The question here is what strain along [0001] under uniaxial stress brings the volume per atom of ScInN2 (R-3m) to 11.806 Å³, to within 0.020 Å³. Calculations with PET-MAD-S 1.6 in UPET 0.3.1 answer it. The runs are limited to the following settings: -1.5, 0, +1.5 and +3 %.

At 0 % the result is 11.901 Å³. The value so far is too high. Since stretching a crystal usually gives it more volume, the next run goes to −1.5 %, which gives 11.796 Å³. This one is inside the tolerance, and the search ends with two runs.